The aim is to find the shear strain ε_xz at which the shortest interatomic distance of Al2O3 (corundum) reaches 1.837 Å, to within 0.001 Å. This is answered with LDA calculations in the unnamed code. Calculations can be run only at the following settings: 0, +0.4, +0.8, +1.2, +1.6 and +2 %.

At +0.4 %, the starting point, the result is 1.841 Å.

That is too high, but which way to go is not yet known from one run. A trial at 0 % gives 1.844 Å.

A straight line through the last two runs reaches the target at about +0.93 %. The nearest available setting is +0.8 %, which gives 1.837 Å.

With 1.837 Å at +0.8 %, the target of 1.837 Å is met. The search is complete after three runs.